Among 15 crystals that contain cadmium, the goal is a formation energy of −1.621 eV/atom, within 0.070 eV/atom. Candidates are calculated individually with MACE-MPA-0+D3(BJ) using MACE.

The mean nearest-neighbour distance values below come from earlier calculations, one for each candidate.

| candidate | structure | mean nearest-neighbour distance (Å) |
|---|---|---|
| CdSnO3 | C2/m | 2.0638 |
| In4CdAs4Se | R3m | 2.6368 |
| Cd4HgSe5 | Cm | 2.6598 |
| K2CdH2Br2 | P4/mmm | 2.5923 |
| MgZn2CdS4 | Pm | 2.3673 |
| LiAlCd2Te4 | I-42m | 2.6883 |
| Zn3CdO4 | R3m | 2.0042 |
| GaInCdO4 | R3m | 2.0554 |
| MgZnCd2O4 | Cm | 2.0303 |
| Nb2ZnCdO7 | C2 | 1.9240 |
| In2CdSe4 | I-4 | 2.6254 |
| MgCdTe2 | P3m1 | 2.7969 |
| MgZn2CdO4 | Amm2 | 2.0003 |
| MgTiCdSnO6 | R3 | 2.0118 |
| Mg5CdTe5Se | Cm | 2.7175 |

Earlier results show that, for crystals that contain cadmium, those with a larger mean nearest-neighbour distance mostly have a higher formation energy. The choice of candidates follows this. The first candidate is MgZn2CdO4, with a formation energy of −1.730 eV/atom. Since the result is too low, I moved to a crystal with a larger mean nearest-neighbour distance, namely GaInCdO4 (2.0554 Å), which gives −1.715 eV/atom. Drawing a straight line through the last two points, the target corresponds to a mean nearest-neighbour distance near 2.4007 Å. The nearest remaining crystal is MgZn2CdS4 (2.3673 Å), which gives −0.968 eV/atom. A straight line through the last two results puts the target at a mean nearest-neighbour distance of about 2.0946 Å. Of the remaining candidates, CdSnO3 is closest, at 2.0638 Å, and it gives −1.583 eV/atom. With this result the crystal counts as a match for −1.621 eV/atom, and no further candidates need to be checked.